The question for LaCuO2 (R-3m) is at which biaxial strain in the (0001) plane its in-plane stress reaches -1.1 GPa, within 0.2 GPa. We answer it with PBE calculations in VASP 6.6.1. The calculations can be done at -1.5, -0.75, +0.75 and +1.5 % and at no other settings.

A first run at +0.75 % yields 1.2 GPa.

Our current value was too high. Physics helps here: more stretching needs more tensile stress. That fixes the side of the next setting, -1.5 %, and the run there gave -2.5 GPa.

A linear estimate from the two most recent runs gives about -0.65 %. The nearest available setting is -0.75 %, which yields -1.2 GPa.

That meets the target of -1.1 GPa within the tolerance, which ends the search after three runs.